## Maximum zone-centre phonon frequency without LO shift among crystals of space group Fm-3m

Goal: among 8 crystals of space group Fm-3m, find one with a maximum zone-centre phonon frequency without LO shift of 264 cm⁻¹, within 10 cm⁻¹. Maximum zone-centre phonon frequency without LO shift is calculated one candidate at a time with PET-MAD-S 1.6 in UPET. Mean nearest-neighbour distance of the candidates, from earlier calculations:

| candidate | mean nearest-neighbour distance (Å) |
|---|---|
| K2PbIF6 | 2.45 |
| Ba2ZnWS6 | 2.60 |
| KNa2InF6 | 2.32 |
| Ba2MgWSe6 | 2.73 |
| Li3Hg | 2.81 |
| K2CuBiBr6 | 2.89 |
| K2AgWF6 | 2.29 |
| In2SnF6 | 2.22 |

Earlier results on crystals of space group Fm-3m show a trend: where mean nearest-neighbour distance is larger, maximum zone-centre phonon frequency without LO shift is mostly lower. Candidates are chosen with this in mind. Starting with K2CuBiBr6, the maximum zone-centre phonon frequency without LO shift comes out as 190 cm⁻¹. The result is below target, so Ba2MgWSe6, with a smaller mean nearest-neighbour distance of 2.73 Å, is next. It gives 270 cm⁻¹. That matches the target of 264 cm⁻¹, so this crystal is the answer. Search closed after two runs.